Finding the pressure at which Ti2SiPbO8 (P3m1) reaches a target minimum direct gap

The task is to bring the minimum direct gap of Ti2SiPbO8 (P3m1) to 2.19 eV, within 0.02 eV, by changing the pressure. Each run is an r2SCAN calculation in the unnamed plane-wave code. We can only run the calculation at 0, 1, 2, 3 and 4 GPa. No other settings are available.

The first run, at 3 GPa, gives 2.49 eV.

Too high. With only one point, the direction is unclear. A run at 1 GPa gives 2.29 eV.

Fit a straight line to the last two points. It predicts the target at about 0.0 GPa. So we try 0 GPa, which gives 2.19 eV.

This meets the target. The search is over after three runs.